The question is which of 14 crystals of space group Pmmm reaches a formation energy of -0.870 eV/atom, within 0.080 eV/atom. Candidates are calculated one after another using r2SCAN+SOC in the unnamed code. Each candidate and its mean nearest-neighbour distance, computed earlier:

| candidate | mean nearest-neighbour distance (Å) |
|---|---|
| RhIrWMo | 2.7450 |
| IrRuWMo | 2.7447 |
| HfTi3N4 | 2.1284 |
| Al5Ru | 2.6103 |
| Al5Ag | 2.8284 |
| ZrTi3N4 | 2.1294 |
| ZrTa3C4 | 2.2368 |
| HfTa3C4 | 2.2344 |
| PtIrWMo | 2.7309 |
| Ta3MoC4 | 2.2051 |
| Nb3AgPtW3 | 2.7751 |
| AgPtW3Mo3 | 2.7909 |
| Al5Ir | 2.6594 |
| Al5Cu | 2.7093 |

In crystals of space group Pmmm, mean nearest-neighbour distance is a useful guide, since earlier results mostly pair a larger mean nearest-neighbour distance with a higher formation energy.

A first calculation for Al5Ag gives 0.020 eV/atom.

The value lies above the target. A smaller mean nearest-neighbour distance is called for, and Al5Ru, at 2.6103 Å, gives -0.270 eV/atom.

The last two results give a linear estimate of about 2.1591 Å for the mean nearest-neighbour distance. Among the remaining crystals ZrTi3N4 is closest, at 2.1294 Å. It gives -1.897 eV/atom.

To raise the result, the next crystal has a larger mean nearest-neighbour distance: ZrTa3C4, at 2.2368 Å. Its calculation gives -0.831 eV/atom.

The search ends here, with this crystal as the answer.